Which of 12 crystals of space group Pm-3m has a density of 7.01 g/cm³, within 0.70 g/cm³? The density is calculated with r2SCAN in the unnamed plane-wave code, one candidate at a time. Known mean atomic masses of the candidates:

```
candidate  mean atomic mass (u)
CaB6                       15.0
Pt                        195.1
Na3SBr                     36.2
K3OF                       30.5
In                        114.8
Be                          9.0
Na3TeH                     39.5
Re                        186.2
Cr                         52.0
CaSn3Se4                   89.0
B6As                       20.0
Bi                        209.0
```

Among crystals of space group Pm-3m, earlier results show a common trend: the higher the mean atomic mass, the higher the density, in most cases. This trend directs the search.

The first candidate is Re. Its density comes out as 18.39 g/cm³. A candidate with a lower mean atomic mass should bring the value down. The next one is Na3TeH, whose mean atomic mass is 39.5 u, and it gives 3.12 g/cm³. Linear estimate from the last two results: the target should lie at a mean atomic mass near 76.9 u. The closest remaining candidate is CaSn3Se4, with 89.0 u. Its result is 5.46 g/cm³. The last two points, taken on a straight line, give about 121.8 u as the mean atomic mass for the target. The nearest remaining crystal is In, at 114.8 u, and it yields 6.78 g/cm³. This crystal is the one sought, and the search ends.